Tuning the maximum zone-centre phonon frequency without LO shift of CaS (rock salt) by pressure

At which pressure does the maximum zone-centre phonon frequency without LO shift of CaS (rock salt) come to 238.86 cm⁻¹? The tolerance is 1.00 cm⁻¹. Runs are done with PBEsol in Quantum ESPRESSO. Calculations can be done for 0, 1, 2 and 3 GPa and for no other settings.

The search starts at 0 GPa, which gives 230.73 cm⁻¹. An extreme setting was used for the first run. The value it gave was too low. The search can only move one way from there. 2 GPa came next. It gave 246.07 cm⁻¹.

A straight line through the last two runs reaches the target at about 1.1 GPa. The nearest available setting is 1 GPa. It gives 238.66 cm⁻¹. The value is within the tolerance. The target was 238.86 cm⁻¹. Runs made: three runs.